Finding the biaxial strain in the (0001) plane that gives NbWCN (P3m1) the wanted volume per atom

The aim is to locate the biaxial strain in the (0001) plane for which NbWCN (P3m1) has a volume per atom of 10.82 Å³, accurate to 0.02 Å³, and SIESTA 5.4.2 calculations at the PBEsol level serve this purpose. It should be kept in mind that the available settings are limited to 0, +0.75, +1.5 and +2.25 %.

The first run, at +2.25 %, gives 10.96 Å³. The result so far was too high, and since stretching a crystal usually gives it more volume, the next run used +1.5 %, which gave 10.83 Å³. As this result falls within the tolerance around the target of 10.82 Å³, the search stopped at this point.